Screening crystals that contain phosphorus for a target shear modulus

The task is to find which of 10 crystals that contain phosphorus has a shear modulus of 44.7 GPa, within 2.0 GPa. We shall calculate the shear modulus with PBE+D3(BJ) in GPAW 26.7.0, taking one candidate after another.

The table below lists the mean nearest-neighbour distance of each candidate, taken from earlier calculations.

```
candidate	mean nearest-neighbour distance (Å)
ScNbP2I2 (Pm)	2.58
AsP (R3m)	2.43
Mg2PCl (R3m)	2.45
In2PBr (Pmn2_1)	2.66
Al3AsP2 (I-4m2)	2.38
TiPBr (P3m1)	2.48
Ga4AsP3 (P-43m)	2.39
Ge2P2Te (P-3m1)	2.44
GaIn3P4 (P-43m)	2.45
Bi2PICl2 (Pmn2_1)	2.75
```

For crystals that contain phosphorus, earlier results suggest that the shear modulus is mostly lower where the mean nearest-neighbour distance is larger. This is our guide in choosing the next candidate.

1. We begin with ScNbP2I2, which gives a shear modulus of 14.0 GPa.
2. That falls short of the target, so we choose a candidate with a smaller mean nearest-neighbour distance, namely Al3AsP2 at 2.38 Å. The calculation gives 44.6 GPa.

This is within the tolerance, so this crystal is the one we were looking for.